The question for this entry: which of 10 films with (11-20) faces that contain phosphorus has an ionisation energy of 4.960 eV, within 0.030 eV? We calculate the ionisation energy with PBEsol in VASP 6.6.1, one candidate at a time.

Earlier calculations give the band gap for each candidate, as listed below.

```
candidate           crystal structure    film  band gap (eV)
Ga3SbP2(11-20)                   P3m1   8.0 Å          0.825
Al4InP5(11-20)                    R3m   7.8 Å          1.294
AlInAsP(11-20)                    R3m  16.3 Å          0.851
Al2In3As3P2(11-20)                R3m   6.2 Å          0.474
AlP(11-20)                   wurtzite  15.4 Å          1.764
ScAlP2(11-20)                    P3m1   4.0 Å          1.722
Al2Ga3P4N(11-20)                  R3m   3.7 Å          2.262
GaInAsP(11-20)                    R3m   8.1 Å          1.156
AlGaInP3(11-20)                  P3m1   5.9 Å          0.508
ScInPN(11-20)                     R3m   5.6 Å          0.976
```

To pick candidates we lean on earlier results for films with (11-20) faces that contain phosphorus: those with a larger band gap mostly have a higher ionisation energy.

We start with ScAlP2(11-20), which gives 5.345 eV.

Above target, so we go to GaInAsP(11-20), whose band gap is smaller at 1.156 eV. Result: 5.124 eV.

A straight line through the last two results puts the target at a band gap of about 0.736 eV. Of the candidates left, Ga3SbP2(11-20) comes nearest (0.825 eV), and it gives 4.950 eV.

This is close enough to the target of 4.960 eV, and the search ends with this crystal after three runs.